Which biaxial strain in the (001) plane gives NbCu3Se4 (P-43m) a mean nearest-neighbour distance of 2.4286 Å, within 0.0020 Å, is the question here, and calculations with PET-MAD-S 1.6 in UPET settle it. We restrict the runs to -4.5, -3, -1.5 and 0 %, and no intermediate settings are computed.

The first run, at -4.5 %, gives 2.4168 Å. The value so far is too low. Since stretching a crystal usually moves its atoms apart, the search moves to -3 %, which gives 2.4275 Å. With this result inside the tolerance, the search concludes.